For Al5GaAs5P (Pm), the goal is a Young's modulus of 101.1 GPa within 1.0 GPa, and PET-OMat-S calculations in UPET 0.3.1 are used to find the share of As replaced by Sb that achieves it. Only the settings 0, 40, 60, 80 and 100 % were available for the calculations, and any answer must be drawn from them.

The search opens with a run at 60 %, which gives 83.2 GPa.
The result lies below the target, and with only one run the direction is unknown, so a second run follows at 80 %, giving 79.7 GPa.
The last step went the wrong way, so the next run is at 40 %, on the other side. It gives 87.9 GPa.
Continuing in the same direction, a run at 0 % gives 101.3 GPa, since the last step had not gone far enough.
The value is therefore acceptable, and the search concludes after four runs in total.

All of these runs are collected in the following table in the order in which they were carried out.

| share replaced (%) | Young's modulus (GPa) |
|---|---|
| 60 | 83.2 |
| 80 | 79.7 |
| 40 | 87.9 |
| 0 | 101.3 |